Finding the thickness of a film with (110) faces that gives BP (zinc blende) a target band gap

For BP (zinc blende), the thickness of a film with (110) faces is varied until the band gap reaches 0.545 eV within 0.020 eV. Each run is a PBE+D3(BJ) calculation in CP2K 2026.2. Before these calculations, the crystal structures had been relaxed with PBEsol. Results are available for 6.4, 8, 9.6 and 11.2 Å, and nowhere in between.

Starting at 8 Å gives a value of 0.613 eV. This is too high, and one run does not show which way to go, so a second run follows at 11.2 Å. It gives 0.287 eV. The target lies between the results at 8 Å and 11.2 Å, so the next run is at 9.6 Å, between the two. It gives 0.543 eV. That result is close enough to 0.545 eV, and the search stops after three runs.